The question addressed here is which of 11 crystals of three elements reaches a bulk modulus of 180.57 GPa, allowing a deviation of 5.00 GPa. Candidates were calculated singly with HISS in the unnamed plane-wave code. The following table lists the volume per atom of each candidate, taken from earlier calculations.

| candidate | structure | volume per atom (Å³) |
|---|---|---|
| Mg2Sc6O | Fm-3m | 21.02 |
| TiPtGe | half-Heusler | 17.18 |
| Be4CdTe5 | I-4m2 | 24.47 |
| LiGaSe2 | I-42d | 23.04 |
| BaMgAl3 | I-4m2 | 24.98 |
| HfCdN2 | P3m1 | 13.46 |
| Ti3SbO2 | P-3m1 | 12.52 |
| Mg2Sc6N | Fm-3m | 21.20 |
| NiSiGe | P4/nmm | 13.78 |
| Mg2Sc6C | Fm-3m | 21.90 |
| TiNiGe | half-Heusler | 14.46 |

Within crystals of three elements, the volume per atom and the bulk modulus have mostly moved in opposite directions in earlier results, those with a larger volume per atom having a lower bulk modulus. The next candidate is chosen accordingly. A first calculation on TiNiGe yields 175.31 GPa. To raise the result, a candidate with a smaller volume per atom is needed. NiSiGe, at 13.78 Å³, gives 153.31 GPa. Contrary to the rule of thumb, the result for NiSiGe moved away from the target, so the volume per atom is evidently not the only factor. The search continues. The next candidate is Ti3SbO2, selected for its smaller volume per atom of 12.52 Å³, since the previous value was too low. Its result is 182.57 GPa. This crystal meets the target within the tolerance and is the one sought.